Which of 10 crystals of space group Pm has a formation energy of −1.92 eV/atom, within 0.07 eV/atom? The formation energy is calculated with rev-vdW-DF2 in VASP for one candidate at a time. Each candidate's mean atomic mass is known in advance and appears in the following table.

```
candidate     mean atomic mass (u)
Mo4TeSe4S3                      77
In3Ge2BiTe8                    123
PtMo3Te3Se4S                   101
In8Se7S                         94
TaMoS4                          68
TiPtTe2Se2                     109
TaMoTe4                        131
Pt2Se3S                        110
TaMoSe4                         99
TaMoO4                          57
```

Within crystals of space group Pm, earlier results link a higher mean atomic mass to a higher formation energy in most cases. The candidates are chosen accordingly.

The first candidate is TiPtTe2Se2, with a formation energy of −0.60 eV/atom.

Too high a value calls for a lower mean atomic mass, so TaMoO4 (57 u) follows. It gives −2.28 eV/atom.

From a linear estimate, the target corresponds to a mean atomic mass of about 68 u. The search continues with TaMoS4, whose mean atomic mass of 68 u is nearest, and obtains −1.11 eV/atom.

The search ends without a match. According to the results obtained and the rule guiding the search, the wanted crystal should have a mean atomic mass between 57 u and 68 u, yet no candidate still untried falls in this range. The nearest value, −2.28 eV/atom, belongs to TaMoO4.